This section searches 8 crystals of space group P3m1 for a transverse speed of sound of 2.79 km/s, with a tolerance of 0.05 km/s. Each candidate is calculated in turn with PBEsol using SIESTA.

The candidates and their known mean atomic mass are listed in the table below.

| candidate | mean atomic mass (u) |
|---|---|
| ZnCdSeS | 72 |
| AlGa2SbAs2 | 73 |
| ZnHg2S3 | 94 |
| MgSnPbS3 | 74 |
| ZnHgS2 | 83 |
| GaInSb2 | 107 |
| AlB2As3 | 46 |
| ZnCd3Te2Se2 | 102 |

Within crystals of space group P3m1, earlier results link a higher mean atomic mass to a smaller value of transverse speed of sound in most cases. The candidates are chosen accordingly. First, ZnCd3Te2Se2 is calculated, giving a transverse speed of sound of 1.52 km/s. To raise the value, the next candidate is ZnCdSeS, with a lower mean atomic mass of 72 u. Its result is 1.87 km/s. Because the result is too low, AlB2As3 is calculated next. Its mean atomic mass of 46 u is lower, and it yields 4.04 km/s. The search ends without a match. According to the results obtained and the rule guiding the search, the wanted crystal should have a mean atomic mass between 46 u and 72 u, yet no candidate still untried falls in this range. The nearest value, 1.87 km/s, belongs to ZnCdSeS.